### Locating a target maximum zone-centre phonon frequency without LO shift among crystals of three elements

Which of the 8 crystals of three elements reaches a maximum zone-centre phonon frequency without LO shift of 417 cm⁻¹, within 10 cm⁻¹? To answer this, PET-OMat-S calculations in UPET 0.3.1 are run for one candidate at a time.

Each candidate's mean nearest-neighbour distance, known from earlier calculations, appears in the following table.

```json
[
  {"candidate": "V3C2F (P-4m2)", "mean nearest-neighbour distance (Å)": 2.13},
  {"candidate": "SrLi2Ga2 (I4/mmm)", "mean nearest-neighbour distance (Å)": 2.73},
  {"candidate": "Zr5TiN6 (C2/m)", "mean nearest-neighbour distance (Å)": 2.24},
  {"candidate": "PdIrSi2 (Pmc2_1)", "mean nearest-neighbour distance (Å)": 2.43},
  {"candidate": "ZrTa2Si6 (C222)", "mean nearest-neighbour distance (Å)": 2.60},
  {"candidate": "VWO5 (I4mm)", "mean nearest-neighbour distance (Å)": 1.86},
  {"candidate": "Fe6CoPt (R-3m)", "mean nearest-neighbour distance (Å)": 2.45},
  {"candidate": "CrCdSe2 (R3m)", "mean nearest-neighbour distance (Å)": 2.56}
]
```

The choice draws on earlier results for crystals of three elements: those with a larger mean nearest-neighbour distance mostly show a lower maximum zone-centre phonon frequency without LO shift. For V3C2F, the first candidate, the maximum zone-centre phonon frequency without LO shift comes out as 553 cm⁻¹. With the result too high, Zr5TiN6 is chosen for its larger mean nearest-neighbour distance of 2.24 Å. It yields 515 cm⁻¹. Linear estimation from the last two results suggests a mean nearest-neighbour distance of about 2.52 Å. With 2.56 Å, CrCdSe2 is the nearest candidate left. It yields 214 cm⁻¹. The last two results, joined by a straight line, point to a mean nearest-neighbour distance near 2.34 Å. Next is PdIrSi2, whose mean nearest-neighbour distance of 2.43 Å is closest, and it gives 411 cm⁻¹. With this result, the crystal sought has been found.